Looking for a crystal with a chosen formation energy among crystals that contain chromium

Among 15 crystals that contain chromium, I searched for the one whose formation energy is −1.1162 eV/atom, with a tolerance of 0.0900 eV/atom. I calculated the formation energy for each candidate in turn using PBE in CP2K 2026.2.

For every candidate the mean atomic mass was known beforehand, as shown in the table.

| candidate | mean atomic mass (u) |
|---|---|
| CrMo3N2 (C2/m) | 61.31 |
| CrWP4 (Cm) | 59.96 |
| TiCrS2 (P-3m1) | 41.00 |
| TiCrO4 (Cmmm) | 27.31 |
| Cr3Ge (Cu3Au type) | 57.15 |
| TaCrMoC3 (P3m1) | 60.82 |
| MnCr2AuO4 (C2/m) | 52.49 |
| CrReW2O12 (I4/mmm) | 49.87 |
| MnCr3AlGa (P4mm) | 51.27 |
| CrReS6 (P4/m) | 53.82 |
| BaCrSb2 (I4/mmm) | 108.21 |
| LaCrO3 (cubic perovskite) | 47.78 |
| K3CrAgSeO8 (P3m1) | 34.58 |
| NbCrC2 (P4/mmm) | 42.23 |
| CrW3O12 (Pmm2) | 49.72 |

My choice was guided by a trend in earlier results for crystals that contain chromium: those with a higher mean atomic mass mostly also have a higher formation energy.

I started with MnCr3AlGa, which gave −0.0721 eV/atom. Because the result was too high, I looked for a lower mean atomic mass and chose TiCrO4 at 27.31 u. I got −2.4356 eV/atom. Using the last two results for a linear estimate, I expected the target at a mean atomic mass of about 40.69 u. Among the remaining crystals, TiCrS2 with 41.00 u was the nearest, and its result was −1.0622 eV/atom. This crystal is the one I was looking for, so the search ended there.